Calculations with MACE at the MACE-MPA-0 level are employed to determine the share of Ta replaced by Nb at which the density of Ta3AlCo8 (C2/m) equals 8.656 g/cm³ within 0.100 g/cm³. Because runs can be performed only at 0, 33.3, 66.7 and 100 %, the discussion that follows is confined to these settings.

A calculation at 33.3 % provides the starting value of 10.628 g/cm³.

This value is too high, and since a single run cannot show which direction to take, a second run is made at 66.7 %, giving 9.637 g/cm³.

Drawing a straight line through the last two points suggests roughly 100 %, so the run is made at the nearest setting, 100 %, which yields 8.642 g/cm³.

This value is within the tolerance of the target, so no further runs were needed, and the search was complete after three runs.

Taken together, these calculations are summarized below in the order in which they were made.

| share replaced (%) | density (g/cm³) |
|---|---|
| 33.3 | 10.628 |
| 66.7 | 9.637 |
| 100 | 8.642 |